Sought: the strain along [0001] under uniaxial stress that gives Zn3AlInO6 (R3m) a volume per atom of 11.53 Å³, within 0.01 Å³. All runs were made with PBEsol in the unnamed plane-wave code. No settings other than -1, 0, +1 and +2 % were considered in the calculations.

The value obtained in the first run, at 0 %, is 11.44 Å³.
The next run used +2 %, which gave 11.53 Å³. This setting was chosen on the side indicated by physics, since stretching a crystal usually gives it more volume and the preceding value was too low.
The target 11.53 Å³ is thereby reached within the tolerance, and no further runs were made.